Our candidates are 14 crystals that contain lithium. The goal is a minimum direct gap of 5.34 eV, within 0.30 eV. Each calculation uses G0W0@r2SCAN in VASP and covers one crystal. The geometry of each crystal was relaxed earlier, using r2SCAN.

For each candidate we already know the mean atomic mass. The table lists it.

| candidate | structure | mean atomic mass (u) |
|---|---|---|
| Li4SiGeS6 | P1 | 27 |
| LiInS2 | I-42d | 46 |
| LiAlSe2 | I-42d | 48 |
| LiAlS2 | I-42d | 25 |
| Li2SiF6 | P321 | 17 |
| Li2GeF6 | P321 | 22 |
| LiYS2 | I-42d | 40 |
| LiInSe2 | I-42d | 70 |
| Li2TaNbO6 | R3 | 38 |
| Li2PbF6 | P321 | 37 |
| LiGaSe2 | I-42d | 59 |
| Li2HfF6 | P-31m | 34 |
| Li2ZrF6 | P-31m | 24 |
| LiInO2 | I4_1/amd | 38 |

Earlier results for crystals that contain lithium show that those with a higher mean atomic mass mostly have a smaller minimum direct gap. We use this to guide the choice.

First up is Li2HfF6, with a minimum direct gap of 12.26 eV.

We are above the target. So we look for a higher mean atomic mass. LiGaSe2, at 59 u, gives 3.76 eV.

From the last two results, a straight line points to a mean atomic mass of roughly 54 u. We take LiAlSe2, with 48 u, as the closest. It gives 4.59 eV.

We are below the target. So we look for a lower mean atomic mass. LiInS2, at 46 u, gives 3.80 eV.

The rule of thumb fails for LiInS2. Its result is further from the target. Other things matter besides the mean atomic mass. We go on. We are below the target. So we look for a lower mean atomic mass. Li2TaNbO6, at 38 u, gives 5.33 eV.

It meets the target within the tolerance. We have found our crystal.